## The volume per atom of HfTaC2 (Cm) as a function of biaxial strain in the (001) plane

To pin down the biaxial strain in the (001) plane at which HfTaC2 (Cm) had a volume per atom of 11.17 Å³, within 0.03 Å³, a series of r2SCAN runs was made in VASP 6.6.1. Only a fixed set of settings was available for the simulations: -3, -2, -1 and 0 %.

The first run, at 0 %, gave 11.71 Å³. With the current value too high, the search drew on a basic fact: stretching a crystal usually gives it more volume. Following it, the next run was made at −1 % and gave 11.54 Å³. Fitting a straight line to the last two runs gave an estimate of about −3.2 %. The closest available setting was −3 %, and it yielded 11.19 Å³. That settled it. The result lay within the tolerance, and three runs had been enough.